**Search among crystals of space group P4/nbm for a given effective electron mass**

Goal: which of 8 crystals of space group P4/nbm has an effective electron mass of 0.599 mₑ, within 0.090 mₑ? Effective electron mass calculated one candidate at a time, with PBEsol in the unnamed plane-wave code.

The table lists the band gap for each candidate. These values come from earlier calculations.

| candidate | band gap (eV) |
|---|---|
| YNbO4 | 3.6 |
| LaAl2BiO6 | 2.9 |
| LaScAl2O6 | 2.8 |
| ZrGeO4 | 3.6 |
| SrAlGaS4 | 2.5 |
| BiVO4 | 1.3 |
| LaLuAl2O6 | 3.4 |
| YTaO4 | 4.2 |

Earlier results on crystals of space group P4/nbm: band gap and effective electron mass mostly rise together. A larger band gap usually means a larger effective electron mass. This guides which candidate to try.

First calculation, ZrGeO4: 1.028 mₑ.

Over target, so smaller band gap next. Candidate LaLuAl2O6, band gap 3.4 eV. Result: 0.639 mₑ.

This is the crystal we were looking for. The search ends.